The pressure of Zn (fcc) depends on the volume per atom. We seek the setting that gives 3.0 GPa, within 0.1 GPa, using calculations with RPBE in the unnamed plane-wave code. The admissible settings for a run are 13.982, 14.618, 15.17 and 15.254 Å³. No other values can be treated.

The first run, at 13.982 Å³, gives 10.4 GPa. Because a smaller volume means a higher pressure, a result that is too high tells us on which side of the current setting to look. The next run uses 14.618 Å³ and yields 6.0 GPa. A linear estimate from the last two results places the target near 15.052 Å³. We therefore run at 15.17 Å³, the nearest setting available, and obtain 2.9 GPa. This agrees with the target within the tolerance, and the search concludes.

The following table gathers the runs just described, arranged in the order in which they were performed.

| volume per atom (Å³) | pressure (GPa) |
|---|---|
| 13.982 | 10.4 |
| 14.618 | 6.0 |
| 15.17 | 2.9 |